Determination of the biaxial strain in its plane at which TiMnCl6 (single layer) attains a specified ionisation energy

The aim is an ionisation energy of 6.271 eV (tolerance 0.010 eV) for TiMnCl6 (single layer), to be reached by adjusting the biaxial strain in its plane. All runs are carried out with Quantum ESPRESSO 7.5 at the PBE+D2 level. Prior to these calculations, all structures were relaxed using PBEsol. Calculations are available only at the settings -2.4, -1.2, 0, +1.2 and +2.4 %.

A first calculation is made at −2.4 %, with the result 6.136 eV. At the outermost setting used in the first run, the value came out too low, which leaves only the settings on one side. Of these, 0 % is taken next and gives 6.245 eV. The last step went in the right direction but not far enough, so +1.2 % is tried next. It gives 6.295 eV. The search ends without a suitable setting. The neighbouring settings 0 % and +1.2 % give results on either side of the target, 6.271 eV, and both lie outside the tolerance. The nearest result, 6.295 eV, belongs to +1.2 %. Linear interpolation places the target at about +0.6 %.